This search goes through 10 crystals that contain bismuth to find one with a band gap of 2.00 eV within 0.05 eV. The calculations use HSE06 in VASP, one crystal at a time. The crystal structures used here had been relaxed beforehand with PBEsol. The mean atomic mass of each candidate is already known and is listed in the following table.

```
candidate      structure  mean atomic mass (u)
LuNiBi      half-Heusler                147.55
CuBiSeO           P4/nmm                 91.87
NaBiTeSe            P3m1                109.64
In2BiSb             P4mm                140.09
Rb2CuBiCl6         Fm-3m                 65.62
TlBiS2              R-3m                119.37
BiTeS               C2/m                122.88
Bi4BrNO4            C2/m                 99.38
SmBiTe            P4/nmm                162.31
AlInBi2             P3m1                139.94
```

Since earlier results for crystals that contain bismuth show that a higher mean atomic mass mostly goes with a smaller band gap, the mean atomic mass serves as a guide in this search.

The first candidate is TlBiS2, and its band gap comes out as 0.67 eV. Since the value is too low, the next candidate is CuBiSeO, with a lower mean atomic mass of 91.87 u. Its result is 1.25 eV. This is too low, so a crystal with a lower mean atomic mass is next: Rb2CuBiCl6, whose mean atomic mass is 65.62 u. It gives 2.00 eV. This is the crystal that was looked for, so the search ends here.